Search over 13 crystals that contain silicon for a Young's modulus of 450 GPa within 10 GPa. Method: PBEsol in Quantum ESPRESSO, one candidate per run.

Earlier calculations give the volume per atom of each candidate:

```
candidate             volume per atom (Å³)
WSi (CsCl type)                     13.908
SiGe2PbO8 (Cmmm)                    10.048
TiSi5N8 (F-43m)                      8.743
TiSiO4 (I-4m2)                      10.049
CdSiAsP (I2_12_12_1)                22.303
ZnSiN2 (P3m1)                       10.421
SnSiO4 (Cmmm)                        9.937
MgSiAs2 (Pna2_1)                    23.492
ZrSi3C4 (Amm2)                      11.736
Ba2SrAl3Si3H3 (R3)                  19.719
ZrSiO4 (Cmmm)                       10.279
TiSiSe (P4/nmm)                     15.700
Mg2SiSe4 (spinel)                   21.956
```

In earlier results for crystals that contain silicon, volumes per atom and Young's moduli mostly move in opposite directions, a larger volume per atom going with a lower Young's modulus. This guides the choice.

TiSiSe comes first and yields 223 GPa. Too low, hence TiSi5N8, with volume per atom 8.743 Å³, which is smaller. It gives 444 GPa. The result meets 450 GPa within the tolerance, and this crystal is the one looked for.